Search for the biaxial strain in the (100) plane that brings the band gap of KNbO3 (Amm2) to 1.83 eV, within 0.01 eV. The values are calculated with PBEsol in Quantum ESPRESSO 7.5. The calculations can be done at -2.25, -1.5, -0.75 and 0 % and at no other setting.

First run: 0 %, giving 1.94 eV. A value that is too high at an end setting leaves one direction open. The search takes that direction. -0.75 % gives 1.83 eV. This lies within the tolerance. The search ends.